**Biaxial strain in the plane normal to [111] as a control on the pressure of SrTiO3 (cubic perovskite)**

Calculations with PBEsol in the unnamed code are used to determine the biaxial strain in the plane normal to [111] at which SrTiO3 (cubic perovskite) has a pressure of -3.66 GPa, to within 0.20 GPa. It should be kept in mind that the calculations were restricted to +1, +1.5, +2 and +2.5 %.

The search opens with a run at +2 %, which gives -4.73 GPa. The current value is too low, and the physics offers a clear guide here: stretching a crystal lowers the pressure in it. Following this, the search turns to +1.5 %, where the value is -3.60 GPa. With the result now inside the tolerance, the search ends. It required two runs in all.